Adjusting the pressure to obtain a chosen lattice parameter c for BiSb3Te3Se3 (R3m)

Using VASP with rev-vdW-DF2, runs at several settings were made to find the pressure at which the lattice parameter c of BiSb3Te3Se3 (R3m) is 56.263 Å, within 0.100 Å. Only the settings 0, 1.5, 3, 4.5 and 6 GPa were available for the runs.

A first run was made at 0 GPa and gave 59.107 Å. It is known that pressure usually shortens the lattice parameters. As the current value was too high, this pointed towards 1.5 GPa, and that run returned 57.971 Å. The previous step went the right way without getting far enough, and so the next run at 3 GPa, further on, gives 57.248 Å.

Drawing a straight line through the last two results, the target would be reached at about 5.0 GPa. The closest setting available is 4.5 GPa, and it gives 56.725 Å. A linear estimate from the last two runs puts the target near 5.8 GPa, so I chose the nearest available setting, 6 GPa, where the result is 56.319 Å. Since this result lies within the tolerance, the search was complete after five runs.